## A density target and a screen of crystals of two elements

To find a crystal among 11 crystals of two elements with a density of 12.1 g/cm³ (within 0.4 g/cm³), I calculated candidates one at a time using LDA in Quantum ESPRESSO. Already known for every crystal is the mean atomic mass, given in the table below.

```
candidate,structure,mean atomic mass (u)
CoGe2,fluorite,68.06
Ga4C,P-43m,58.18
MgO,zinc blende,20.15
Ru3Mo,P6_3/mmc,99.79
YSi,Cmcm,58.50
SiO2,P4_2/mnm,20.03
SrSi2,P4_332,47.93
Na2Se,antifluorite,41.65
IrSi,Pnma,110.15
Tl3Pb,P6_3/mmc,205.08
CsNa2,P6_3/mmc,59.63
```

Earlier results for crystals of two elements show that those with a higher mean atomic mass mostly have a higher density, which helps guide the choice.

A first run on MgO yields 2.9 g/cm³. With the last result too low, IrSi follows (mean atomic mass 110.15 u, which is higher), and it gives 13.3 g/cm³. From a linear estimate, the target should be near a mean atomic mass of 99.77 u. Among the remaining crystals, Ru3Mo (99.79 u) is closest and gives 12.2 g/cm³. This crystal matches 12.1 g/cm³ within tolerance, which ends the search.